A target Fermi velocity among crystals of three elements

Which of 11 crystals of three elements has a Fermi velocity of 7.1 ×10⁵ m/s, to within 0.2 ×10⁵ m/s? We calculate the Fermi velocity with PBEsol in GPAW, one candidate at a time. The following table collects the volume per atom of the candidates, as found in earlier calculations.

| candidate | structure | volume per atom (Å³) |
|---|---|---|
| Ti2AgPd | Pmm2 | 15.64 |
| TiMoC2 | P-3m1 | 10.45 |
| Cd2AgAu | Heusler | 18.11 |
| HfRuN2 | P-6m2 | 10.70 |
| V2GeC | C2/m | 11.87 |
| NbW2Mo | P4mm | 15.97 |
| Cu2PtRh | P4mm | 12.99 |
| LiHg2Bi | Heusler | 23.82 |
| NaTaP2 | R-3m | 18.64 |
| NiPtTe2 | R3m | 20.71 |
| TaW2Mo | F-43m | 15.98 |

For crystals of three elements, previous results suggest that the Fermi velocity is mostly higher where the volume per atom is larger. The choice is guided by this.

The search begins with Ti2AgPd, which gives 2.5 ×10⁵ m/s. To bring the value up, we pick NiPtTe2, whose volume per atom of 20.71 Å³ is larger. This yields 7.0 ×10⁵ m/s. This result is within the tolerance of the target value, so the search stops, having needed two runs.